Which of the crystals of space group Cmm2 comes closest to the target longitudinal speed of sound

Our aim was to identify, among 9 crystals of space group Cmm2, a crystal with a longitudinal speed of sound of 5.516 km/s to within 0.040 km/s. Each candidate's longitudinal speed of sound was calculated in turn with EAM in LAMMPS. As a starting point, the mean nearest-neighbour distance of each candidate, obtained in earlier calculations, is given in the table below.

```
candidate	mean nearest-neighbour distance (Å)
TiTaW2	2.748
Ni3Pd5	2.621
W3Mo5	2.734
FeCo7	2.501
TaAgW2	2.746
Co7Cu	2.501
TaW2Mo	2.742
Ta5W3	2.777
Ta2W3Mo	2.746
```

The selection was guided by the trend seen earlier for crystals of space group Cmm2, in which a larger mean nearest-neighbour distance mostly comes with a lower longitudinal speed of sound.

We began with Ta5W3 and obtained a longitudinal speed of sound of 4.467 km/s. Since the value lay below the target, the next candidate was FeCo7, which has a smaller mean nearest-neighbour distance of 2.501 Å, and its calculation returned 5.479 km/s. The calculation for FeCo7 gave 5.479 km/s, which satisfies the target of 5.516 km/s. In total the search took two runs.